# Screening films with (11-20) faces for a given ionisation energy

Target: an ionisation energy of 5.75 eV, within 0.10 eV. Candidates: 11 films with (11-20) faces. Method: r2SCAN in VASP 6.6.1, one candidate per run. Before these calculations, all structures had been relaxed with PBEsol. Each candidate has a band gap from earlier calculations. These are listed below.

```
candidate           crystal structure                    film  band gap (eV)
GaInAsN(11-20)                      –  7 Å, As at the surface            0.2
Y2ScBiN4(11-20)                     –  8 Å, Bi at the surface            1.6
LiScTe2(11-20)                    R3m                   9.2 Å            1.1
Ga2In2SbAs3(11-20)                R3m                   4.2 Å            1.7
K4HgP2(11-20)                    R-3m                   8.4 Å            0.7
GaInSbN(11-20)                   P3m1                   7.8 Å            0.3
Li4NCl(11-20)                    R-3m                   3.6 Å            1.1
Ga2AsP(11-20)                     R3m                   5.9 Å            0.5
TaAgO3(11-20)                    R-3c                   5.5 Å            2.6
Mg3TeSeS(11-20)                  P3m1                   4.2 Å            3.5
CdHgTeS(11-20)                   P3m1                   8.7 Å            1.6
```

The search is guided by earlier results for films with (11-20) faces, in which a larger band gap mostly came with a higher ionisation energy.

The search starts with GaInSbN(11-20), which gives 4.69 eV.

This is too low, so the next candidate has a larger band gap: Li4NCl(11-20), with 1.1 eV. It gives 2.76 eV.

Contrary to the rule of thumb, Li4NCl(11-20) lies further from the target. Factors other than the band gap play a part. The search goes on. Since the value is below the target, the search moves to a larger band gap. Mg3TeSeS(11-20), at 3.5 eV, yields 6.43 eV.

The result exceeds the target. Next comes TaAgO3(11-20), whose band gap is smaller at 2.6 eV. Result: 5.71 eV.

TaAgO3(11-20) meets the target of 5.75 eV with 5.71 eV, after four runs.